# Tuning the mean nearest-neighbour distance of C (diamond) by strain along [001] under uniaxial stress

To find the strain along [001] under uniaxial stress at which the mean nearest-neighbour distance of C (diamond) comes to 1.5574 Å within 0.0010 Å, we ran Tersoff calculations in LAMMPS. Runs were only possible at 0, +1.5, +3 and +4.5 %.

We started at 0 %, which gave 1.5440 Å.
Because stretching a crystal usually moves its atoms apart and the last result was too low, the next setting followed directly: +1.5 %. Its run gave 1.5505 Å.
Following a straight line through the last two points, the target should be reached near +3.1 %. We used +3 %, the nearest available setting, and obtained 1.5574 Å.
The value was within the tolerance, so we stopped after three runs.